## Finding the biaxial strain in the (001) plane that gives CoNi3Si8 (Pm-3m) the wanted volume per atom

Let's find which biaxial strain in the (001) plane brings the volume per atom of CoNi3Si8 (Pm-3m) to 13.169 Å³, within 0.010 Å³. The calculations use PBE in CP2K 2026.2. The set of possible runs is limited to -0.5, 0, +0.5 and +1 %.

We start at +1 % and get 13.316 Å³. The value so far is too high. We know that stretching a crystal usually gives it more volume, so the next setting should lie on the side that corrects this. That points to 0 %, which gives 13.194 Å³. We moved in the right direction but fell short, so the next run is further on, at −0.5 %, giving 13.135 Å³. Neither −0.5 % nor 0 % gives a result within the tolerance of the goal, even though 13.169 Å³ lies between them and they are neighbours. The closer one is 0 %, which gives 13.194 Å³. Interpolating linearly between the two results, we would expect to reach the target at about −0.21 %.